The question to be answered is which of 14 films with (10-10) faces has an electron affinity of 3.61 eV, within 0.20 eV. The electron affinity is calculated for one candidate at a time with PBE in GPAW. All structures used here had been relaxed beforehand, with PBEsol.

The band gap of each candidate is known from earlier calculations and is listed in the table below.

```
candidate             crystal structure                     film  band gap (eV)
Ge(10-10)                      P6_3/mmc          3.5 Å, H-capped          1.585
WTeO6(10-10)                        R-3                    5.9 Å          1.790
Ga2BN3(10-10)                         –    8 Å, B at the surface          2.143
GaN(10-10)                            –  14 Å, Ga at the surface          1.754
LiAuF6(10-10)                       R-3                    4.3 Å          0.272
AlP(10-10)                     wurtzite                   10.0 Å          1.816
Zn3Te2O(10-10)                        –   11 Å, O at the surface          0.674
K2HfSb2S6(10-10)                    P-3                   17.6 Å          1.631
Ga3Sb2As(10-10)                       –  11 Å, As at the surface          0.606
Al3In3SbAs3P2(10-10)               P31m                   18.6 Å          1.072
Al6SeC3S2(10-10)                      –  10 Å, Al at the surface          1.569
InAs(10-10)                    wurtzite                   18.7 Å          0.341
BeO(10-10)                     wurtzite                    9.3 Å          6.471
Ga3As2P(10-10)                   P6_3mc                    3.4 Å          1.846
```

Earlier results for films with (10-10) faces show a tendency for a larger band gap to go with a smaller electron affinity, and this tendency guides the search. A first calculation is made for K2HfSb2S6(10-10), giving 2.42 eV. As the result is too low, Zn3Te2O(10-10) is taken next, its band gap of 0.674 eV being smaller. The calculation gives 4.33 eV. The linear estimate from the last two results is a band gap of about 1.035 eV. Since Al3In3SbAs3P2(10-10), at 1.072 eV, is the closest candidate remaining, it is calculated next, giving 3.73 eV. This crystal is therefore the one sought, and the search is ended.